This search looks for the pressure that brings the lattice parameter c of Ta2Re2Te7Se (P3m1) to 26.38 Å, within 0.06 Å, using rVV10 in the unnamed code. Calculations are available at 0, 1.5, 3 and 4.5 GPa and at no other settings.

A first calculation at 4.5 GPa yields 26.12 Å.

Current result too low, and pressure usually shortens the lattice parameters, so the search moves to 3 GPa. Result: 26.38 Å. The search ends with this run, as the result lies within the tolerance.